## Selection of crystals of space group Cmcm that contain tin by formation energy

Which of 10 crystals of space group Cmcm that contain tin has a formation energy of -0.4227 eV/atom, within 0.0300 eV/atom? The formation energy is calculated for one candidate at a time with PET-OMAD-S in UPET 0.3.1. Earlier calculations provide the volume per atom for every candidate, as shown below.

```
candidate	volume per atom (Å³)
SnPb2Se3	27.76
CsSn	46.35
CaSn	29.30
Cu2AuSn	15.51
BaGe2Sn	26.71
AgAu2Sn	18.53
Cu2AgSn	15.29
Ti3Sn	17.35
BaSn	38.18
Cu2AuPdSn2	16.95
```

Earlier results for crystals of space group Cmcm that contain tin show that those with a larger volume per atom mostly have a lower formation energy, which guides the choice of candidates.

For AgAu2Sn, the first candidate, the formation energy comes out as -0.0732 eV/atom. To lower the result, CaSn, with a larger volume per atom of 29.30 Å³, is calculated next: -0.7038 eV/atom. The last two results, joined by a straight line, point to a volume per atom near 24.50 Å³. Among those left, BaGe2Sn at 26.71 Å³ is closest, and it gives -0.4207 eV/atom. It is thus the crystal sought, found after three runs.